**A crystal with a given electron affinity among films that contain antimony**

The aim is to find, among 13 films that contain antimony, one with an electron affinity of 4.39 eV ± 0.03 eV. Candidates are calculated one by one with PBE in GPAW. Relaxation of the structures was done earlier with PBEsol, not with the method used here.

The band gap of each candidate is known from earlier calculations:

```
candidate,crystal structure,film,band gap (eV)
In2SbP(11-20),R3m,8.7 Å,1.02
Ga2In2Sb3P(11-20),–,"9 Å, P at the surface",1.10
Ga2BiSb(110),–,"9 Å, Sb at the surface",0.36
GaSb(10-10),–,"11 Å, Sb at the surface",0.44
SrZn2SbAs(11-20),P3m1,8.7 Å,0.77
In2SbN(11-20),R3m,3.9 Å,1.09
Mg5Si5Sb2As8(11-20),–,"10 Å, Sb at the surface",0.32
LiSnSb(100),Cmc2_1,8.5 Å,0.49
VGe2Sb(11-20),R3m,3.6 Å,0.31
AlIn2Sb3(11-20),P3m1,6.8 Å,0.16
In2SbAs(11-20),R3m,8.9 Å,0.76
Al2GaSb3(11-20),P3m1,10.9 Å,0.51
GaInSbP(11-20),P3m1,6.3 Å,0.28
```

Earlier data on films that contain antimony show a trend. A larger band gap mostly comes with a smaller electron affinity.

We start with GaInSbP(11-20), which gives 4.60 eV.

The value is above the target, so we pick a larger band gap. GaSb(10-10) has 0.44 eV and gives 4.02 eV.

Linear estimate: a band gap of about 0.34 eV. Nearest candidate left: Ga2BiSb(110), with 0.36 eV. Result: 3.87 eV.

This goes against the rule of thumb: Ga2BiSb(110) moved the value away from the target. So the band gap alone does not decide it. We continue. To bring the value up, a crystal with a smaller band gap is chosen. This is VGe2Sb(11-20) (0.31 eV), which gives 4.38 eV.

That is within the tolerance, so this crystal is the one sought. The search took four runs.